Among 8 crystals of two elements, one is sought whose maximum instantaneous d-shell moment equals 2.64 μB within 0.03 μB. The candidates are calculated one after the other with PBEsol+DMFT in w2dynamics. The structures entering these calculations were taken from an earlier relaxation with PBEsol. The DMFT results are for the paramagnetic state at 600 K.

For each candidate, the maximum lasting d-shell moment has already been calculated. The values are as follows.

| candidate | max. lasting moment of a d shell (μB) |
|---|---|
| Mn2Ir7 (P-31m) | 1.842 |
| TiCo3 (Cu3Au type) | 0.341 |
| FeCo8 (I4/mmm) | 1.702 |
| MoN (rock salt) | 0.216 |
| VB (Cmcm) | 0.050 |
| AlNi3 (Cu3Au type) | 0.147 |
| MnCo (P4/mmm) | 1.011 |
| CoNi4 (C2/m) | 1.141 |

Since earlier results for crystals of two elements show that a larger maximum lasting d-shell moment mostly accompanies a larger maximum instantaneous d-shell moment, this relation serves as a guide in choosing among the candidates.

Starting with MnCo, the calculated maximum instantaneous d-shell moment is 2.26 μB.

The result lies below the target. The next choice is therefore FeCo8, whose maximum lasting d-shell moment of 1.702 μB is larger. Its result is 2.35 μB.

Since the value is too low, a candidate with a larger maximum lasting d-shell moment is chosen, namely Mn2Ir7 (1.842 μB). The calculation gives 2.66 μB.

The search is thus complete: this crystal meets the requirement within the tolerance.